Finding the biaxial strain in the (0001) plane that gives MgGeN2 (R3m) the wanted longitudinal speed of sound

Using PBEsol in Quantum ESPRESSO, we look for the biaxial strain in the (0001) plane at which MgGeN2 (R3m) reaches a longitudinal speed of sound of 7.46 km/s, allowing 0.03 km/s either way. Only a fixed set of settings is available for runs, namely -2.4, -1.2, 0, +1.2 and +2.4 %.

The first run, at 0 %, gives 7.31 km/s. The value is too low, but one run does not show the direction. We try -2.4 % next and get 7.55 km/s.

A linear estimate from the last two runs gives about -1.5 %. The nearest setting we can use is -1.2 %, and it gives 7.44 km/s. With that, the result is inside the tolerance and no further runs are needed.

Every run from the steps above, in order:

| strain (%) | longitudinal speed of sound (km/s) |
|---|---|
| 0 | 7.31 |
| -2.4 | 7.55 |
| -1.2 | 7.44 |